A search of crystals of space group P-3m1 for a specified shear modulus

The task was to identify which of 9 crystals of space group P-3m1 has a shear modulus of 77.34 GPa within 4.00 GPa. The shear modulus was computed successively for individual candidates with PET-OMat-S in UPET 0.3.1.

Values of the formation energy from earlier calculations are collected for all candidates in the following table.

\begin{tabular}{lr}
\hline
candidate & formation energy (eV/atom) \\
\hline
HfTiN2 & -1.48 \\
Sn3TeSe2 & -0.39 \\
Ti3MoGe2 & -0.48 \\
Al3Co2 & -0.45 \\
AuPtSn2 & -0.38 \\
Hf4In2CN & -0.90 \\
Sc2HfN3 & -1.98 \\
TiCrSe2 & -0.68 \\
SrTi2Si2 & -0.20 \\
\hline
\end{tabular}

Earlier results for crystals of space group P-3m1 show that those with a higher formation energy mostly have a lower shear modulus. This trend was used to guide the choice among the candidates. We began with Sn3TeSe2, for which the shear modulus is 23.03 GPa. As the result falls short of the target, we turned to a crystal with a lower formation energy, namely Hf4In2CN (-0.90 eV/atom), which yields 80.44 GPa. With the tolerance met, this crystal is identified as the one sought.